Finding the biaxial strain in the (001) plane that gives ZnBeTe2 (P-4m2) the density I want

To find the biaxial strain in the (001) plane at which ZnBeTe2 (P-4m2) has a density of 5.590 g/cm³ (within 0.008 g/cm³), I ran a series of PET-OMat-S+D3(BJ) calculations with UPET 0.3.1. Keep in mind that the available settings are limited to -1.5, -0.75, 0, +0.75 and +1.5 %.

Starting at 0 %, the calculation yields 5.500 g/cm³. Because stretching a crystal usually lowers its density, a result that is too low points toward −1.5 %. Running that setting gives 5.585 g/cm³. That is within the tolerance of the target, so the search stops here.